Data on crystals of space group P3m1: selection by elastic constant C12

Which of 14 crystals of space group P3m1 has an elastic constant C12 of 96.7 GPa, within 8.0 GPa? The elastic constant C12 is calculated for one candidate at a time, with SevenNet-0 in SevenNet.

For each candidate, the mean nearest-neighbour distance had already been calculated. These values are collected in the table below.

| candidate | mean nearest-neighbour distance (Å) |
|---|---|
| MnFe2Ni | 2.4398 |
| Si3Ge2Sn | 2.4579 |
| Mg5HgSe2S4 | 2.4991 |
| Li6AlIn5 | 2.9044 |
| FeCo4Ni | 2.4519 |
| MgHgTeSe | 2.6755 |
| AlGaInSb3 | 2.7236 |
| Si3SnC2 | 1.9858 |
| ScGaN2 | 2.0036 |
| PtRhRu2 | 2.6870 |
| In3TlP4 | 2.5753 |
| AlGa3In2As6 | 2.5240 |
| Al3GaSb2As2 | 2.5276 |
| Cd6TeSeS4 | 2.6059 |

Earlier results for crystals of space group P3m1 show that those with a larger mean nearest-neighbour distance mostly have a lower elastic constant C12. This was used to guide the choice of candidates.

The calculation for the first candidate, Li6AlIn5, yields 29.5 GPa. Since the value is too low, a candidate with a smaller mean nearest-neighbour distance is chosen. MgHgTeSe (2.6755 Å) gives 32.3 GPa. A crystal with a smaller mean nearest-neighbour distance is required, as the last value is too low. FeCo4Ni, whose mean nearest-neighbour distance is 2.4519 Å, yields 96.0 GPa. The target of 96.7 GPa is matched within the tolerance by this crystal, and the search was closed after three runs.